# Finding the share of N replaced by C at which Ta5NbN3 (Cm) reaches a target lattice parameter c

We look for the share of N replaced by C that brings the lattice parameter c of Ta5NbN3 (Cm) to 4.945 Å (tolerance 0.001 Å), using PBE in the unnamed code. Runs are possible only at 0, 33.3, 66.7 and 100 %.

At 33.3 %, the first result is 4.951 Å.

The value is too high. To learn which way it moves, we run at 66.7 % as well and obtain 4.945 Å. The result is close enough to the target of 4.945 Å. The search stops here.